Among 10 crystals of three elements, which one has a formation energy of -0.6903 eV/atom, within 0.1000 eV/atom? We calculate the formation energy one candidate at a time with HSE06 in the unnamed code.

Earlier calculations provide the mean nearest-neighbour distance for all of the candidates, collected in this table:

```
candidate  structure  mean nearest-neighbour distance (Å)
TaV3C4         Pm-3m                                2.110
ZrTi3Ge2        I4mm                                2.690
Lu2NiO4       I4/mmm                                2.001
In5Au6Bi         R32                                2.808
NiPt2Sn       P4/mmm                                2.765
ScGaO3        Pmn2_1                                1.945
ZrAlNi2     P6_3/mmc                                2.498
NaNbO3          P4mm                                2.017
LaGaO3          R-3c                                2.062
Ga2GeTe        I-42d                                2.524
```

We lean on earlier results for crystals of three elements here, which show that those with a larger mean nearest-neighbour distance mostly also have a higher formation energy. The first calculation is for ScGaO3, and the result is -2.5917 eV/atom. We're below the target, so we pick Ga2GeTe, whose mean nearest-neighbour distance of 2.524 Å is larger. That gives -0.2529 eV/atom. Following a straight line through the last two results lands at a mean nearest-neighbour distance near 2.416 Å. ZrAlNi2, at 2.498 Å, is the nearest remaining match, and it gives -0.6622 eV/atom. With that result, close to -0.6903 eV/atom, this crystal is the one the search was looking for.